**Search over strain along [0001] under uniaxial stress for a target transverse strain in GaAlP2 (P3m1)**

Task: find the strain along [0001] under uniaxial stress at which the transverse strain of GaAlP2 (P3m1) reaches 0.313 %, within 0.030 %. Calculations use PBE in VASP. No settings other than -1.6, -0.8, +0.8 and +1.6 % can be run.

Run 1 at +0.8 %: −0.139 %. The result so far is too low, and a crystal that is stretched in one direction usually shrinks across it. On that basis the search continues with −0.8 %, which returns 0.140 %. Fitting a straight line to the last two results puts the target near −1.79 %. A run at −1.6 %, the nearest available setting, yields 0.293 %. This agrees with the target within tolerance, which ends the search.